Crystals that contain cadmium screened for band gap

The task is to find, among 16 crystals that contain cadmium, one with a band gap of 0.74 eV, within 0.10 eV. Candidates are calculated one by one with HSE06@PBE in GPAW. All structures come from an earlier relaxation with PBE. The following table gives the mean atomic mass, known in advance, for all candidates:

| candidate | mean atomic mass (u) |
|---|---|
| MgCdC2O6 (R-3) | 26 |
| Cd3Pb3Te3SeS2 (Cm) | 124 |
| CdHOF (P6_3mc) | 37 |
| ZnBeCd2Se4 (Pm) | 77 |
| Al4CdSnO8 (F-43m) | 33 |
| ZnGa4CdO8 (C2/m) | 42 |
| Cd8TeSe3S4 (P3m1) | 87 |
| Cs2CdPbBr3Cl3 (Cmmm) | 93 |
| MgZn3Cd2O6 (Cm) | 45 |
| ZnCdHgTe3 (Imm2) | 127 |
| Mg2Cd2TeSe3 (Cm) | 80 |
| ZnCdSe2 (Pmn2_1) | 84 |
| Li2ZnCdP2 (R3m) | 42 |
| Mg2Cd2Te3Se (Pmm2) | 92 |
| MgCd5O6 (Cm) | 57 |
| CdPbTeS (R3m) | 120 |

The choice is guided by earlier results. For crystals that contain cadmium, a higher mean atomic mass mostly means a smaller band gap. The first candidate is CdHOF. Its band gap comes out at 3.82 eV. The result is above the target, so we pick a crystal with a higher mean atomic mass. This is Cd3Pb3Te3SeS2, with 124 u. It yields 0.66 eV. Its result lies within the tolerance of the target value, 0.74 eV. This crystal is the one sought.